At which pressure does SiCO4 (C222_1) attain a band gap of 6.603 eV, within 0.020 eV? The question was addressed by a series of PBE calculations in GPAW. No settings other than 0, 5, 10 and 15 GPa are accessible in the calculations.

An initial calculation at 0 GPa resulted in 6.314 eV. A value that was too low was obtained with the first run, which used an extreme setting. Settings on one side only are left to be tried. 5 GPa was run next and yielded 6.591 eV. With this result inside the tolerance, the search was concluded after two runs.